The question is at which pressure the mean nearest-neighbour distance of ZnPtO3 (Cmcm) reaches 2.0314 Å, within 0.0008 Å. I answered it with calculations using PBE in VASP 6.6.1. Settings other than 0, 2, 4 and 6 GPa could not be run, so only those values are covered.

Starting at 0 GPa, the result is 2.0378 Å. Given that pressure usually brings the atoms closer together and that the result is too high, 2 GPa is next. That run returned 2.0339 Å. Based on a straight line through the previous two runs, about 3.3 GPa should do it. Running at 4 GPa, the nearest option, gives 2.0299 Å. Neither 2 GPa nor 4 GPa gets within tolerance, although 2.0314 Å lies between their results and no setting sits between them. Best of the two is 4 GPa with 2.0299 Å. Linear interpolation suggests the target corresponds to about 3.2 GPa.

The full list of runs, kept in the order they were carried out, is below.

\begin{tabular}{lr}
\hline
pressure (GPa) & mean nearest-neighbour distance (Å) \\
\hline
0 & 2.0378 \\
2 & 2.0339 \\
4 & 2.0299 \\
\hline
\end{tabular}